### Finding the biaxial strain in the (001) plane that gives ZrHfO4 (P-4m2) a target maximum zone-centre phonon frequency without LO shift

Calculations with PBE in VASP 6.6.1 are used to find out at which biaxial strain in the (001) plane the maximum zone-centre phonon frequency without LO shift of ZrHfO4 (P-4m2) equals 613 cm⁻¹, to within 2 cm⁻¹. Only the settings -1, 0, +1 and +2 % can be computed.

A first run is made at -1 %. It gives 662 cm⁻¹. With the first run at the edge of the available settings already too high, the search can only continue in one direction. It proceeds to 0 %, where the result is 640 cm⁻¹. A straight line through the last two runs reaches the target at about +1.2 %. The nearest available setting is +1 %, which gives 620 cm⁻¹. The last step went the right way but not far enough, so the next run is at +2 %, further on. It gives 614 cm⁻¹. The search is complete after four runs, because this value is within the tolerance.